Task: find the share of S replaced by Te at which the lattice parameter c of CdHgSeS (R3m) reaches 21.5320 Å, within 0.0600 Å. Calculations with PET-OMAD-S in UPET 0.3.1 answer this. Runs are possible only at 0, 25, 50, 75 and 100 %.

Run one: 25 %, giving 20.9557 Å.
Too low so far. With a single point the direction is unknown, so 75 % is tried next, giving 21.5314 Å.
This lies within the tolerance. Done in two runs.